Among 12 crystals of three elements, I looked for one with a band gap of 1.405 eV, within 0.200 eV, calculating one at a time with r2SCAN+D3(BJ) in the unnamed code.

Each candidate's mean atomic mass was known in advance:

| candidate | structure | mean atomic mass (u) |
|---|---|---|
| GaCuO2 | I4mm | 41.3 |
| CuBS2 | I-42d | 34.6 |
| Na6CdBr8 | Fm-3m | 59.3 |
| ZrSnO4 | I4_1/a | 45.7 |
| Al2AsP | R3m | 40.0 |
| Na6CdCl8 | Fm-3m | 35.6 |
| CeSO | half-Heusler | 62.7 |
| TaMoC2 | P4/mmm | 75.2 |
| MgGeP2 | I-42d | 39.7 |
| AlGaO3 | Cmc2_1 | 28.9 |
| Zr2SiGe | Pmn2_1 | 70.8 |
| W3MoS8 | P-6m2 | 75.3 |

Among crystals of three elements, a higher mean atomic mass has mostly gone with a smaller band gap in earlier results. That steered which candidate I picked next.

1. AlGaO3 came first and gave 3.933 eV.
2. Since the result was too high, I moved to a crystal with a higher mean atomic mass, Na6CdBr8 (59.3 u), and got 3.980 eV.
3. Against the rule of thumb, Na6CdBr8 took the result further from the target, which shows that the mean atomic mass isn't all that matters. To bring the value down, I chose W3MoS8, with a higher mean atomic mass of 75.3 u, and it gave 0.931 eV.
4. Going by a straight line through the last two results, a mean atomic mass of about 72.8 u should hit the target. That made Zr2SiGe, with 70.8 u, the next choice, and it gave 0.000 eV.
5. The result for Zr2SiGe moved away from the target, against the rule of thumb, so the mean atomic mass is clearly not all that counts. Since the result was too low, I moved to a crystal with a lower mean atomic mass, CeSO (62.7 u), and got 1.325 eV.

Since this is within the tolerance, this crystal is the answer, found after five runs.